We searched 15 films with (110) faces that contain oxygen for one with a minimum direct gap of 2.5 eV, within 0.1 eV. Each candidate was calculated in turn with PBEsol in Quantum ESPRESSO. The candidates and their mean nearest-neighbour distance, taken from earlier calculations, are given below.

```
candidate	crystal structure	film	mean nearest-neighbour distance (Å)
Si2N2O(110)	Cmc2_1	4.7 Å	1.6373
TaNO(110)	P2_1/c	7.0 Å	1.9725
Li2SiO3(110)	Cmc2_1	9.3 Å	1.7000
Ba2MgSO6(110)	Fm-3m	8.2 Å	1.9420
ZnBeO2(110)	I-42d	7.5 Å	1.6771
LaTaN2O(110)	Fmmm	5.6 Å	2.0289
SiO2(110)	rutile	14.8 Å	1.7415
PbO2(110)	rutile	7.1 Å	2.1250
HfSiO4(110)	F-43m	5.8 Å	1.6706
NbCoO4(110)	C2/m	7.2 Å	1.8432
Ba2LiReO6(110)	Fm-3m	8.6 Å	2.0537
ScAsO4(110)	I4_1/amd	9.5 Å	1.7840
V2Zn2O7(110)	C2/m	5.0 Å	1.7653
Si3SO5(110)	–	11 Å, S at the surface	1.6560
CdO(110)	zinc blende	7.2 Å	2.1269
```

For films with (110) faces that contain oxygen, earlier results show that the minimum direct gap is mostly smaller where the mean nearest-neighbour distance is larger. The search made use of this. The first calculation, for Ba2LiReO6(110), gives 1.7 eV. To raise the result, we chose Ba2MgSO6(110), whose mean nearest-neighbour distance is smaller (1.9420 Å). This gives 1.1 eV. The result for Ba2MgSO6(110) runs against the expected trend. So the mean nearest-neighbour distance does not fully determine the outcome. To raise the result, we chose V2Zn2O7(110), whose mean nearest-neighbour distance is smaller (1.7653 Å). This gives 2.5 eV. This crystal meets the target of 2.5 eV, and the search ends.